We searched for the thickness of a hydrogen-capped film with (110) faces that gave Si (diamond) an ionisation energy of 4.591 eV, within 0.009 eV. The calculations used LDA in CP2K. The answer had to come from runs at 5.8, 9.7, 13.6 and 17.4 Å. Those were the only settings allowed.

We started at 5.8 Å. The result was 4.836 eV.

The first run had used the setting at one end of the range. Its result was too high. Only settings on one side were left. The next was 9.7 Å. It gave 4.665 eV.

Still short of the target, but in the right direction. We continued to 13.6 Å, which gave 4.611 eV.

The last step went the right way but not far enough. The next run was at 17.4 Å. It gave 4.588 eV.

This was within the tolerance. The search stopped.